## Search over pressure for a target change in volume per atom in AgAuBr2 (P3m1)

This search looks for the pressure that brings the change in volume per atom of AgAuBr2 (P3m1) to -5.48 % within 0.20 %. All runs use PET-MAD-S 1.6+D3(BJ) in UPET 0.3.1. The available settings were limited to 0.5, 1, 1.5 and 2 GPa.

With the setting at 0.5 GPa, the first result is -2.12 %. With the first setting already at the limit of the range and its result too high, every remaining candidate lies on one side. Next in line is 1.5 GPa, with a result of -5.40 %. This is within the tolerance, and the search ends after two runs.